The target is a formation energy of −2.2961 eV/atom, with a tolerance of 0.1000 eV/atom. There are 13 crystals that contain titanium to choose from. Each formation energy comes from an r2SCAN calculation in VASP.

Below is the mean atomic mass of each candidate, known before the search.

| candidate | structure | mean atomic mass (u) |
|---|---|---|
| TiCuMo | half-Heusler | 69 |
| Ti3Rh | Cu3Au type | 62 |
| Ti3NbSi4 | Pmmm | 44 |
| TiGeO4 | R-3m | 31 |
| TiCu2O4 | spinel | 34 |
| Ti2Ta2Cu5Ag | P4mm | 88 |
| ZrHfTiN3 | P2_1/m | 60 |
| Ti2Mo2Si5Ge3 | Amm2 | 54 |
| HfTiPb2O6 | Imm2 | 74 |
| TiTaCo9W | P3m1 | 79 |
| HfTiGe2O8 | I-4 | 42 |
| Ba3ZrTi2O9 | P4mm | 50 |
| ZrTi3Si4 | Pm | 43 |

Among crystals that contain titanium, a higher mean atomic mass usually goes with a higher formation energy. The search uses this to pick the next candidate. The first crystal tried is Ti3Rh, with a formation energy of −0.2975 eV/atom. The result is above the target. The next candidate should have a lower mean atomic mass. That is HfTiGe2O8, at 42 u, which gives −2.6880 eV/atom. The linear estimate for the mean atomic mass is about 45 u. Of the remaining crystals, Ti3NbSi4 is closest, at 44 u. The value is −0.4768 eV/atom. This is too high. So a crystal with a lower mean atomic mass is next: ZrTi3Si4, with 43 u. It gives −0.8200 eV/atom. The search ends here without a match. Based on the results so far and the rule that guided the search, the wanted crystal should have a mean atomic mass between 42 u and 43 u. None of the untried candidates falls in that range. The closest result was that of HfTiGe2O8, at −2.6880 eV/atom.